At which biaxial strain in the (001) plane does the density of SrCaTi2O6 (Cmmm) come to 4.56 g/cm³, within 0.01 g/cm³? I tried to answer this with SevenNet-l3i5 calculations in SevenNet 0.13.0. The settings available to me were limited to -2, -1, 0, +1 and +2 %.

I began with 0 %, which gives 4.45 g/cm³. So far the value was too low. It is well established that stretching a crystal usually lowers its density, so the next setting to try was −2 %, and it gave 4.56 g/cm³. Since this is within the tolerance, there was no need for another run.